The target is an in-plane stress of -2.5 GPa for BaTiO3 (R3m), with a tolerance of 0.5 GPa. The biaxial strain in the (0001) plane is varied between runs, each calculated with PET-MAD-S 1.6 in UPET 0.3.1. At settings other than -1.6, -0.8, +0.8 and +1.6 %, no runs could be done.

At -1.6 %, the first calculation yields -5.3 GPa. The current result is too low, and more stretching needs more tensile stress. This fixes the side on which the next setting is chosen. At -0.8 % the calculation gives -2.5 GPa. With this value the tolerance is met, and the search is complete.